A search among crystals of space group P4/mmm that contain molybdenum for a prescribed density

Calculations with EAM, performed in LAMMPS for one candidate at a time, are used to find which of 9 crystals of space group P4/mmm that contain molybdenum has a density of 12.62 g/cm³ to within 0.30 g/cm³. The mean atomic mass of each candidate is already known and is listed below.

| candidate | mean atomic mass (u) |
|---|---|
| Ta5Mo3 | 149 |
| W3Mo | 162 |
| Ta5W4Mo | 174 |
| TaMo3 | 117 |
| FeMo | 76 |
| TaMo2 | 124 |
| WMo3 | 118 |
| Ta3Mo | 160 |
| TiFe2Mo | 64 |

Earlier results for crystals of space group P4/mmm that contain molybdenum show that those with a higher mean atomic mass mostly have a higher density. This guides the choice of candidates.

1. For TiFe2Mo, the first candidate, the density comes out as 7.70 g/cm³.
2. The value is below the target. A higher mean atomic mass is therefore sought, and TaMo2 (124 u) is calculated next, giving 12.65 g/cm³.

This crystal therefore meets the target of 12.62 g/cm³, and the search concludes after two runs.